Among 12 crystals of space group R3m, we look for one with a mean nearest-neighbour distance of 2.50 Å within 0.03 Å, calculating candidates one at a time with r2SCAN in the unnamed code. The known mean atomic mass of the candidates is as follows:

| candidate | mean atomic mass (u) |
|---|---|
| Ga3InBAs5 | 70.9 |
| RbLiTaNbO6 | 46.2 |
| V2AlC | 35.2 |
| AgBiAsI | 129.7 |
| Ga2In5Sb7 | 111.8 |
| TiNbC | 50.9 |
| In5As2P2N | 80.0 |
| AlCdBiTe | 119.0 |
| Cd2Pb2TeS3 | 107.9 |
| SnTeS | 92.8 |
| Fe4CoNi3 | 57.3 |
| AlInAs2 | 72.9 |

Previous results for crystals of space group R3m link a higher mean atomic mass mostly to a larger mean nearest-neighbour distance, and the choice is based on this.

1. For the first candidate, TiNbC, the mean nearest-neighbour distance is 2.13 Å.
2. Being too low, the result calls for a higher mean atomic mass. SnTeS, with 92.8 u, gives 2.81 Å.
3. A straight line through the last two points gives a mean atomic mass of about 73.7 u. We take AlInAs2, whose mean atomic mass of 72.9 u is nearest among those left, and obtain 2.50 Å.

This result is within tolerance of the target, so this is the crystal sought.